### Which strain along [100] under uniaxial stress gives GeSn (Pmma) the wanted uniaxial stress

This entry records a search over strain along [100] under uniaxial stress for GeSn (Pmma). The target is a uniaxial stress of −0.96 GPa, within 0.10 GPa, and each run is a PET-OMAD-S calculation in UPET. The available runs cover -1.6, -0.8, +0.8 and +1.6 % and nothing in between.

Starting at −0.8 %, I obtain −0.47 GPa. At this point the value was too high, and it is known that more stretching needs more tensile stress. Following that, I tried −1.6 %, which gave −0.91 GPa. That is within the tolerance, so I ended the search here after two runs.